Among 10 crystals that contain indium, the one with a volume per atom of 12.0 Å³, within 0.5 Å³, is sought. The volume per atom is calculated with PBE in VASP for one candidate at a time. Before the search, the mean atomic mass of each candidate is already available, as shown in the following table.

```
candidate    structure  mean atomic mass (u)
Ga2In3As4P         R3m                    81
Al3In3AsP5        Pmm2                    55
MnInCo4         P6_3mc                    68
La2ScInO6       P4/mmm                    53
SrInNi5           Pnma                    71
ScGa2In3N6        P3m1                    51
AlIn2As2P           Cm                    73
InTlCu2Se4         I-4                    95
AlIn3Sb4         P-43m                   107
YSc2Ga2InN6         C2                    43
```

Candidates are selected using a trend found in earlier results for crystals that contain indium: those with a higher mean atomic mass mostly have a larger volume per atom. For AlIn2As2P, the first candidate, the calculated volume per atom is 26.3 Å³. This result is above the target, so a crystal with a lower mean atomic mass is taken next: YSc2Ga2InN6, whose mean atomic mass is 43 u. It gives 11.8 Å³. This is within the tolerance around the target of 12.0 Å³, so this crystal is the one sought. The search is ended after two runs.